The question is which of 11 crystals of space group P6/mmm has a volume per atom of 21.9 Å³, within 2.0 Å³. The volume per atom is calculated for one candidate at a time with PBE in the unnamed code. The table below gives the mean atomic mass of each candidate, which is already available.

| candidate | mean atomic mass (u) |
|---|---|
| BeAlS3 | 26.43 |
| Mn2AlCu3 | 54.58 |
| Bi2Te | 181.85 |
| PdGe2 | 83.89 |
| CuPt2 | 151.24 |
| Ti2C5 | 22.26 |
| Nb2SiB2 | 47.10 |
| Se3S2 | 60.21 |
| RbSr | 86.54 |
| Ti2Ga3 | 60.98 |
| TiPb2 | 154.09 |

Earlier results for crystals of space group P6/mmm show that those with a higher mean atomic mass mostly have a larger volume per atom, which helps guide the choice of the next candidate.

The first candidate is RbSr, and its volume per atom comes out at 71.3 Å³. As the result lies above the target, the search continues with Ti2C5, where the mean atomic mass is lower at 22.26 u, and obtains 12.8 Å³. Drawing a straight line through the two most recent results suggests a mean atomic mass near 32.26 u, so the next candidate is BeAlS3, with 26.43 u, which yields 20.7 Å³. This crystal fits the requirement, so no further candidates need to be checked.